The question was at which strain along [11-20] under uniaxial stress the band gap of BN (wurtzite) reaches 5.122 eV, to within 0.010 eV. I've tried to answer it with PBE calculations in Quantum ESPRESSO 7.5. I should mention that I'm limited to -2.4, -1.6, -0.8 and 0 %, and runs at any other setting aren't possible.

The first run, at -1.6 %, gave 5.083 eV. This falls short of the target. With only one point it is unclear in which direction to move, so the next run was at -2.4 %, which gave 5.004 eV.

That step went the wrong way, so the next run was at -0.8 %, on the other side. It gave 5.154 eV. So the search ends without a match. The target, 5.122 eV, falls between the results for the neighbouring settings -1.6 % and -0.8 %, and neither is within the tolerance. The closest result is 5.154 eV, for -0.8 %. On a straight line between the two, the target would be met at about -1.16 %.